We are looking among 17 films with (11-20) faces for one with a surface energy of 0.751 J/m², to within 0.070 J/m². Each candidate is calculated separately with PBE in VASP.

For each candidate, the mean nearest-neighbour distance is known from earlier calculations and is given in the following table.

<table>
<tr><th>candidate</th><th>crystal structure</th><th>film</th><th>mean nearest-neighbour distance (Å)</th></tr>
<tr><td>AgW2(11-20)</td><td>CdI2 type</td><td>4.6 Å</td><td>2.596</td></tr>
<tr><td>PbSb2O6(11-20)</td><td>P-31m</td><td>5.4 Å</td><td>1.990</td></tr>
<tr><td>AlIn4As3P2(11-20)</td><td>R3m</td><td>4.2 Å</td><td>2.506</td></tr>
<tr><td>Cd2SeS(11-20)</td><td>R-3m</td><td>4.0 Å</td><td>2.539</td></tr>
<tr><td>CsRbF2(11-20)</td><td>R-3m</td><td>8.4 Å</td><td>2.755</td></tr>
<tr><td>Al3GaPN3(11-20)</td><td>P3m1</td><td>4.9 Å</td><td>1.914</td></tr>
<tr><td>MgZn3O4(11-20)</td><td>P3m1</td><td>6.6 Å</td><td>1.927</td></tr>
<tr><td>Al3In2Sb4As(11-20)</td><td>R3m</td><td>6.7 Å</td><td>2.672</td></tr>
<tr><td>GaInSb2(11-20)</td><td>R3m</td><td>9.1 Å</td><td>2.731</td></tr>
<tr><td>PtAs2(11-20)</td><td>CdI2 type</td><td>7.2 Å</td><td>2.469</td></tr>
<tr><td>Al2SbAs(11-20)</td><td>R3m</td><td>6.3 Å</td><td>2.526</td></tr>
<tr><td>Pd2BiSb(11-20)</td><td>P-6m2</td><td>4.2 Å</td><td>2.656</td></tr>
<tr><td>Cs2PtC2(11-20)</td><td>P-3m1</td><td>11.5 Å</td><td>2.166</td></tr>
<tr><td>Al2CO(11-20)</td><td>P-6m2</td><td>6.9 Å</td><td>1.935</td></tr>
<tr><td>NbN(11-20)</td><td>WC type</td><td>11.8 Å</td><td>2.177</td></tr>
<tr><td>Cd3Te2Se(11-20)</td><td>P3m1</td><td>9.2 Å</td><td>2.730</td></tr>
<tr><td>La2Se2S(11-20)</td><td>P-6m2</td><td>9.3 Å</td><td>2.829</td></tr>
</table>

Earlier results tell us that for films with (11-20) faces, the surface energy is mostly lower when the mean nearest-neighbour distance is larger. That guides the choice here.

1. For Cd2SeS(11-20), the first candidate, the surface energy is 0.304 J/m².
2. Too low. The next candidate is PtAs2(11-20), with a smaller mean nearest-neighbour distance of 2.469 Å, and it gives 0.746 J/m².

That is close enough to 0.751 J/m², and this crystal is the one we were after.